Runs with rev-vdW-DF2 in VASP 6.6.1 search for the strain along [0001] under uniaxial stress that brings the density of BaInAuAs2 (P3m1) to 7.171 g/cm³, within 0.010 g/cm³. Runs are possible only at -3, -1.5, 0, +1.5 and +3 %.

The first run, at 0 %, gives 7.099 g/cm³. Current value: too low. It is known that stretching a crystal usually lowers its density. Accordingly, -1.5 % comes next and gives 7.170 g/cm³. Close enough to 7.171 g/cm³. The search stops after two runs.